Target: a longitudinal speed of sound of 5.22 km/s, within 0.09 km/s, among 12 crystals of space group Pm. Candidates are computed one by one using SevenNet-0 in SevenNet 0.13.0.

The table lists the mean nearest-neighbour distance of each candidate, taken from earlier calculations.

```
candidate    mean nearest-neighbour distance (Å)
MgCuO2                                    1.9581
CaZn2CdO4                                 2.0596
Fe2Co3Ni6Pt                               2.4516
Si7SnC8                                   1.9090
Ni6Pd2SiGe7                               2.3875
Hf5GeN8                                   2.0071
Ti2PdRuGe4                                2.5799
Zn3AlAg3Sn                                2.7245
Cd4Hg4SeS7                                2.5916
MnPb3Te2Se2                               2.8545
HfCo2PdSi4                                2.3766
NiCu4AgSn2                                2.6374
```

Earlier results show that, for crystals of space group Pm, the longitudinal speed of sound is mostly lower when the mean nearest-neighbour distance is larger. This guides which candidate comes next. Starting with MnPb3Te2Se2, the longitudinal speed of sound comes out as 2.75 km/s. Too low. Next is Ni6Pd2SiGe7, with the smaller mean nearest-neighbour distance of 2.3875 Å, giving 4.63 km/s. Since the value is too low, we pick HfCo2PdSi4 with its smaller mean nearest-neighbour distance (2.3766 Å) and obtain 5.14 km/s. That matches 5.22 km/s within tolerance, and this crystal is the one looked for, found after three runs.